This section looks for a crystal among 10 crystals of space group R-3m whose band gap is 3.640 eV, within 0.200 eV. Candidates are calculated one after another with PBEsol in SIESTA 5.4.2. For the crystal structures, a prior relaxation with PBE was used. Below, each candidate is shown with its mean atomic mass, which is available in advance.

\begin{tabular}{lr}
\hline
candidate & mean atomic mass (u) \\
\hline
Ge3Sn3N8 & 49 \\
Mg3ZnSi2O8 & 23 \\
ZrRuN2 & 55 \\
Zr2Hf3N5 & 79 \\
YAl4N5 & 27 \\
Ge3Sn3As8 & 84 \\
KLaO2 & 53 \\
Ge3Sn3P8 & 59 \\
K2BrCl & 48 \\
AgAuPdSn & 132 \\
\hline
\end{tabular}

For crystals of space group R-3m, earlier results suggest that the band gap is mostly smaller where the mean atomic mass is higher. Candidates are chosen with this in mind.

The search begins with ZrRuN2, which gives 0.324 eV. That is too low, so a crystal with a lower mean atomic mass comes next: Mg3ZnSi2O8, with 23 u. It gives 3.448 eV. This crystal is the one that was looked for, found after two runs.